A value of the strain along [001] under uniaxial stress is sought for which Ga2SbAs (P-4m2) has a mean nearest-neighbour distance of 2.551 Å, within 0.001 Å. The mean nearest-neighbour distance is calculated with PBE+D3(BJ) using CP2K 2026.2. The available settings are restricted to 0, +1.5, +3 and +4.5 %.

The initial run is carried out at +1.5 % and gives 2.546 Å. Because stretching a crystal usually moves its atoms apart, a value that is too low indicates on which side the search should continue. Accordingly, +3 % is tried next, and 2.551 Å is obtained. The result agrees with the target, 2.551 Å, to within the tolerance. The search is therefore stopped.